The aim is to find the pressure that gives CaMgC2O6 (R-3) a lattice parameter a of 4.849 Å, to within 0.004 Å. Runs with PBE in CP2K settle the question. Runs are available only at the following settings: 0, 3, 6 and 9 GPa.

At 0 GPa, the starting point, the result is 4.880 Å. The value so far is too high. Since pressure usually shortens the lattice parameters, the next setting to try is 6 GPa, and it gives 4.818 Å. A linear estimate from the last two runs points to about 3.0 GPa. The run is made at 3 GPa, the nearest available setting, and yields 4.846 Å. This is close enough to 4.849 Å, so no further runs are needed.

All runs from this section are collected below, in the order in which they were made.

| pressure (GPa) | a (Å) |
|---|---|
| 0 | 4.880 |
| 6 | 4.818 |
| 3 | 4.846 |